The task is to find, among 15 crystals of space group P3m1 that contain sulfur, a crystal with an elastic constant C11 of 79.6 GPa to within 2.0 GPa. Each candidate is calculated in turn with SevenNet-l3i5 in SevenNet 0.13.0.

Earlier calculations provide the mean nearest-neighbour distance for every candidate, as summarised below.

| candidate | mean nearest-neighbour distance (Å) |
|---|---|
| MgHg2SeS2 | 2.5761 |
| GaCuSO | 2.1230 |
| K2Pb2CS | 2.7553 |
| MgCd2SeS2 | 2.5581 |
| Zn4TeSeS2 | 2.4216 |
| Zn3CdSe2S2 | 2.4440 |
| Mg2Hg2SeS3 | 2.5448 |
| BeCd5Se3S3 | 2.5093 |
| MgZnCdS3 | 2.4291 |
| Mg2Cu2SeS3 | 2.3332 |
| LiGaS2 | 2.2980 |
| Mg3Cd3SeS5 | 2.5212 |
| Zn2Cd2SeS3 | 2.4512 |
| Zn2Hg2SeS3 | 2.4582 |
| ZnCd5Se3S3 | 2.5675 |

Since earlier results for crystals of space group P3m1 that contain sulfur show a larger mean nearest-neighbour distance mostly accompanying a lower elastic constant C11, the search among them relied on this tendency.

Starting with Mg2Hg2SeS3, the calculated elastic constant C11 is 71.8 GPa. Since the result lies below the target, we turn to a crystal with a smaller mean nearest-neighbour distance, namely BeCd5Se3S3 (2.5093 Å), which yields 6.7 GPa. The result for BeCd5Se3S3 runs against the rule of thumb and away from the target, indicating that the mean nearest-neighbour distance does not fully determine it. The search proceeds. With the result too low, the search moves to GaCuSO, whose mean nearest-neighbour distance of 2.1230 Å is smaller, and obtains 81.5 GPa. That places it within the tolerance, and the search concludes after three runs.